Target: a mean nearest-neighbour distance of 2.1848 Å for Zr2VN3 (I4/mmm), within 0.0020 Å, reached by adjusting the biaxial strain in the (001) plane. Method: MACE-MPA-0, in MACE 0.3.16. The possible settings for a run are limited to -1, 0, +1 and +2 %, so the answer has to be found among these values.

At 0 %, the starting point, the calculation gives 2.1757 Å. Since the result is too low and the direction of change is not yet known, a second setting, -1 %, is tested. It gives 2.1860 Å. The deviation from the target is now within the tolerance. The search therefore ends after two runs. If the runs are interpolated, the setting for exactly 2.1848 Å comes out at roughly -0.88 %.